# Looking through films that contain sulfur for a suitable minimum direct gap

The question here is which of 9 films that contain sulfur has a minimum direct gap of 3.80 eV, within 0.10 eV. The minimum direct gap is calculated one candidate at a time with PBEsol in Quantum ESPRESSO 7.5. The following table shows the mean nearest-neighbour distance of the candidates, which is known from earlier calculations.

```
candidate       crystal structure                    film  mean nearest-neighbour distance (Å)
CaPbS2(11-20)                R-3m                   6.1 Å                                 2.79
NaBiS2(11-20)                   –  8 Å, Bi at the surface                                 2.63
V2SO4(010)                      –  12 Å, S at the surface                                 1.74
SrSO3(010)                 P2_1/m                  10.5 Å                                 1.73
AgPS3(010)                   C2/m                   6.7 Å                                 2.10
MgPbSeS(11-20)                R3m                   4.0 Å                                 2.52
Pb5TeS4(110)                 I4/m                  20.1 Å                                 2.82
K3S2Cl3O7(010)                  –   8 Å, S at the surface                                 1.80
HfSnS4(010)                    Pc                  12.6 Å                                 2.49
```

For films that contain sulfur, previous calculations suggest that a larger mean nearest-neighbour distance usually goes together with a smaller value of the minimum direct gap. The search made use of this trend. The first calculation is for NaBiS2(11-20) and gives 1.93 eV. The result lies below the target, so AgPS3(010) is tried next, as its mean nearest-neighbour distance is smaller (2.10 Å). It gives 1.86 eV. With AgPS3(010), the value moved away from the target instead of closer, which shows that the mean nearest-neighbour distance does not decide everything. The search therefore continues. Since the result is below the target, a crystal with a smaller mean nearest-neighbour distance is chosen next. This is SrSO3(010), whose mean nearest-neighbour distance is 1.73 Å, and it gives 3.86 eV. With 3.86 eV, SrSO3(010) is close enough to 3.80 eV, and the search ends after three runs.